The goal is a band gap of 1.377 eV for ScGaIn2N4 (P3m1), with a tolerance of 0.010 eV, and the setting we vary is the pressure. Each run is an rSCAN calculation in GPAW. Just so it's clear, the relaxation of the structures was done earlier, with PBE. Runs exist for 0, 2.5, 5, 7.5 and 10 GPa. Those are the only settings we can pick from.

Our first setting is 7.5 GPa, and it gives 1.327 eV. That's under the target, and a single run doesn't show the direction. So we try 10 GPa, and that gives 1.378 eV. So the result falls within the tolerance, and the search is finished after two runs. For exactly 1.377 eV, interpolation between the runs gives a setting of about 9.95 GPa.